This search asks which pressure gives Co2NiRuSi8 (Cm) a lattice parameter a of 12.5669 Å, to within 0.0100 Å. Each step is an r2SCAN calculation in VASP. We can compute the crystal only at 0, 4, 8 and 12 GPa.

Starting at 0 GPa, we get 12.7193 Å.

So far the result is too high, and physics points the way: pressure usually shortens the lattice parameters. The search therefore tries 8 GPa and obtains 12.5670 Å.

This result lies close enough to the target of 12.5669 Å, and the search ends after two runs.